The isotropic strain at which the volume per atom of Ti (hcp) reaches 17.71 Å³, within 0.10 Å³, is sought. It is determined by calculations with PBE in the unnamed plane-wave code. The available settings are restricted to -1.5, -1, -0.5, 0, +0.5, +1, +1.5, +2, +2.5 and +3 %.

At 0 %, a value of 17.42 Å³ is obtained.
The current value being too low, the next setting is taken on the side indicated by the fact that a stretched lattice has more volume per atom. At +0.5 %, 17.68 Å³ is found.
The result agrees with the target, 17.71 Å³, to within the tolerance. The search is therefore stopped.